The aim was to find the biaxial strain in the (0001) plane at which the mean nearest-neighbour distance of Ta5W2C7 (R-3m) reached 2.2263 Å, within 0.0010 Å. This was answered with r2SCAN calculations in the unnamed plane-wave code. The set of settings was fixed in advance at 0, +0.75, +1.5 and +2.25 %, so runs could be made at these values only.

The run at +1.5 % came first and gave 2.2185 Å.
The value so far was too low. Since stretching a crystal usually moves its atoms apart, the next run used +2.25 %, which gave 2.2260 Å.
With this the target was reached within the tolerance. The search took two runs in total.